So, for Hf4TiSe10 (single layer), we're looking for the biaxial strain in its plane where the ionisation energy comes out at 5.924 eV, within 0.020 eV. Each run is an r2SCAN calculation in VASP 6.6.1. Before guessing, remember that the setting can only be -1, 0, +1 and +2 %, because those are the runs we are able to do.

At 0 %, the first calculation comes out at 5.813 eV. Lower than we want. A single run can't show the direction, so we take -1 % next and get 5.704 eV.

A linear estimate from the last two runs points to about +1.0 %. Taking the nearest available setting, +1 %, we get 5.917 eV. So we are within the tolerance of the target and can stop here.